This section determines the biaxial strain in the (0001) plane at which K6ZnSe4 (P6_3mc) has a minimum direct gap of 1.919 eV, to within 0.010 eV, using revPBE calculations in SIESTA. I took the structures from an earlier relaxation with r2SCAN. I could run the calculations only at the following settings: -1.5, -0.75, 0, +0.75 and +1.5 %.

The starting point was 0 %, where the value came out as 2.020 eV. Too high a value and no indication of direction led to a second run, at +1.5 %, which yielded 1.922 eV. This is within the tolerance, so the search ended there after two runs.